## Which of the crystals of space group R-3m has the wanted Debye temperature

Here, 12 crystals of space group R-3m are candidates, and the task is to find one whose Debye temperature is 223.40 K, within 10.00 K. Debye temperature is calculated for each in turn with PBEsol in VASP.

The mean atomic mass of each candidate is already known and is listed below.

<table>
<tr><th>candidate</th><th>mean atomic mass (u)</th></tr>
<tr><td>RbBiS2</td><td>89.64</td></tr>
<tr><td>V2AlC</td><td>35.22</td></tr>
<tr><td>Sr2BrN</td><td>67.29</td></tr>
<tr><td>Ca2BrN</td><td>43.52</td></tr>
<tr><td>SnPb4Se3S2</td><td>124.85</td></tr>
<tr><td>NaRhO2</td><td>39.47</td></tr>
<tr><td>Nb2AlN</td><td>56.70</td></tr>
<tr><td>ScTi2B6</td><td>22.84</td></tr>
<tr><td>MgZnSe2</td><td>61.91</td></tr>
<tr><td>Ba2BrN</td><td>92.14</td></tr>
<tr><td>LaCuO2</td><td>58.61</td></tr>
<tr><td>KYF4</td><td>34.00</td></tr>
</table>

Among crystals of space group R-3m, a higher mean atomic mass has mostly gone with a lower Debye temperature in earlier results. The search uses this as a guide. First, V2AlC is calculated, giving 568.79 K. Sr2BrN follows, as its mean atomic mass of 67.29 u is higher and the last result was too high. The result is 291.13 K. Since the result is too high, RbBiS2 is chosen for its higher mean atomic mass (89.64 u). It gives 230.10 K. This is within the tolerance of the target, so this crystal is the one sought.